The target is a mean nearest-neighbour distance of 3.2560 Å, with a tolerance of 0.0400 Å. We compute candidates from 11 crystals with the rock-salt structure one after the other, using PW91 in GPAW.

The candidates and their known mean atomic mass are:

| candidate | mean atomic mass (u) |
|---|---|
| LaP | 84.94 |
| ZrC | 51.62 |
| YSe | 83.94 |
| TiC | 29.94 |
| BiTe | 168.29 |
| NaF | 20.99 |
| NaI | 74.95 |
| TaC | 96.48 |
| CaSe | 59.52 |
| MoC | 53.98 |
| SnSe | 98.84 |

Earlier results for crystals with the rock-salt structure show that those with a higher mean atomic mass mostly have a larger mean nearest-neighbour distance. This guides the choice of the next candidate.

1. We begin with MoC and find 2.1836 Å.
2. This is too low, so we take a crystal with a higher mean atomic mass next: BiTe, whose mean atomic mass is 168.29 u. It gives 3.2445 Å.

This crystal is the one the search looks for, and the search ends after two runs.